PBEsol calculations in Quantum ESPRESSO 7.5 locate the biaxial strain in the (100) plane that gives NaNO2 (Imm2) a mean nearest-neighbour distance of 1.554 Å, within 0.001 Å. The available runs cover -3.6, -2.4, -1.2 and 0 % and no settings in between.

We start at 0 % and obtain 1.562 Å. The current result is too high, and stretching a crystal usually moves its atoms apart. The search therefore tries -1.2 % next and obtains 1.560 Å. Progress is in the right direction but insufficient, so we push on to -2.4 %. This gives 1.559 Å. The last step goes the right way but not far enough, so the next run moves on to -3.6 %. It gives 1.554 Å. This lies within the tolerance around the target of 1.554 Å, so the search stops after four runs.

The table below lists every run described above, in the order we made them.

| strain (%) | mean nearest-neighbour distance (Å) |
|---|---|
| 0 | 1.562 |
| -1.2 | 1.560 |
| -2.4 | 1.559 |
| -3.6 | 1.554 |